Screening crystals that contain carbon for a target mean nearest-neighbour distance

Among 9 crystals that contain carbon, one with a mean nearest-neighbour distance of 2.30 Å, within 0.01 Å, was sought. Candidates were calculated one after another with PBE, using VASP. Each candidate's mean atomic mass had been known before the search and is given here.

```
candidate          mean atomic mass (u)
TaNb3Mo2C3 (P3m1)                 76.40
HfNb2SiC2 (P3m1)                  69.40
Al8SiGe2C3 (Cm)                   30.37
TiCr4CN4 (P3m1)                   32.39
WSi3C4 (P3m1)                     39.52
Nb2CN (P-3m1)                     52.96
HfTaC2 (P2/m)                     95.87
Si3C (Pmn2_1)                     24.07
Hf3CN2 (P-3m1)                    95.92
```

Earlier results for crystals that contain carbon showed that those with a higher mean atomic mass mostly had a larger mean nearest-neighbour distance, and this guided the choice of candidates.

Nb2CN was calculated first. Its mean nearest-neighbour distance was 2.22 Å. The value lay below the target, so HfNb2SiC2, with a higher mean atomic mass (69.40 u), followed. It gave 2.30 Å. The search ended with HfNb2SiC2, whose result of 2.30 Å met the target of 2.30 Å. In total, two runs were made.